Target Drude plasma energy for YIn3 (Cu3Au type): search over biaxial strain in the (001) plane

The question for YIn3 (Cu3Au type) is which biaxial strain in the (001) plane gives a Drude plasma energy of 6.36 eV within 0.01 eV. Runs with PBEsol in the unnamed plane-wave code settle it. The setting can take the values -0.5, 0, +0.5 and +1 %, and runs at intermediate settings are not possible.

Starting from +0.5 %, the calculation returns 6.40 eV. Too high, but a single run does not tell us the direction. At +1 % the result is 6.34 eV. Between the neighbouring settings +0.5 % and +1 %, the result passes 6.36 eV, but neither setting lands within the tolerance. The best available is +1 %, which gives 6.34 eV. Interpolating linearly between the two results gives an estimate of about +0.83 %.